**Search over biaxial strain in the (110) plane for a chosen density of HgTe (zinc blende)**

Question: at which biaxial strain in the (110) plane does the density of HgTe (zinc blende) reach 7.578 g/cm³, within 0.006 g/cm³? Answered with PBEsol calculations in SIESTA 5.4.2. Only the settings 0, +0.5, +1 and +1.5 % are open for runs.

Starting at 0 %, the result is 7.684 g/cm³.
The value so far is too high. Since stretching a crystal usually lowers its density, the next setting is +1 %, which gives 7.610 g/cm³.
From a linear estimate, the target lies at about +1.43 %. Running the nearest setting, +1.5 %: 7.574 g/cm³.
That is near enough to 7.578 g/cm³, so the search ends after three runs.

The full set of runs follows, in order of execution.

| strain (%) | density (g/cm³) |
|---|---|
| 0 | 7.684 |
| 1 | 7.610 |
| 1.5 | 7.574 |